**Choice of a crystal among crystals of space group Cm by effective electron mass**

Of 13 crystals of space group Cm, one is sought whose effective electron mass comes to 0.223 mₑ, within 0.010 mₑ. Each candidate is calculated in turn with PBEsol in GPAW 26.7.0. Structural relaxation preceded these calculations and used r2SCAN.

Earlier calculations give the band gap of each candidate:

```
candidate     band gap (eV)
Zn3Cd5Se4S4            0.66
Al2In4As3P3            0.60
Sc2Cd3SnO8             1.02
Mg5PbTeSe4S            1.49
PbSb2S3O3              1.74
AlGaIn2O6              1.76
AlGaIn4As3P3           0.30
CaMg2CdS4              2.36
Mg5Zn3Se4S4            1.78
ZnHgSnTe3              0.70
MgPb4Se2S3             0.61
Zn6Se5S                1.24
Zn3CdTeSe2S            0.78
```

The search is guided by a trend seen in earlier results for crystals of space group Cm: where the band gap is larger, the effective electron mass is mostly larger as well. First comes Zn6Se5S. Its effective electron mass is 0.101 mₑ. The value is too low. With a larger band gap of 1.76 eV, AlGaIn2O6 is next and gives 0.222 mₑ. This is the crystal that was looked for, and the search stops here.